Question: which of 15 crystals of space group P3m1 that contain sulfur has a maximum zone-centre phonon frequency without LO shift of 223 cm⁻¹, within 10 cm⁻¹? We calculate the maximum zone-centre phonon frequency without LO shift with PBE in CP2K 2026.2, one candidate at a time.

Here is the volume per atom of each candidate, known from earlier calculations:

| candidate | volume per atom (Å³) |
|---|---|
| MnZnSO | 16.784 |
| Cd2HgTe2S | 33.391 |
| CdZnS2 | 23.282 |
| Hg4TeSeS2 | 30.629 |
| Hg3TeSeS | 31.727 |
| Pb2SeS | 35.626 |
| ReWMoS9 | 27.174 |
| CdPbSeS | 33.474 |
| ZnHg2SeS2 | 25.988 |
| Hg2SeS | 29.134 |
| ZnHgS2 | 23.515 |
| Cd4TeSeS2 | 29.871 |
| LiAlS2 | 20.194 |
| Cd3SeS2 | 27.447 |
| MnCdS2 | 24.235 |

Earlier results for crystals of space group P3m1 that contain sulfur show that those with a larger volume per atom mostly have a lower maximum zone-centre phonon frequency without LO shift. That guides the choice here.

The first crystal calculated is Hg4TeSeS2. Result: 247 cm⁻¹.

Above target. Next is Hg3TeSeS, with a larger volume per atom of 31.727 Å³. Result: 229 cm⁻¹.

That matches the target of 223 cm⁻¹, so this crystal is the one, found after two runs.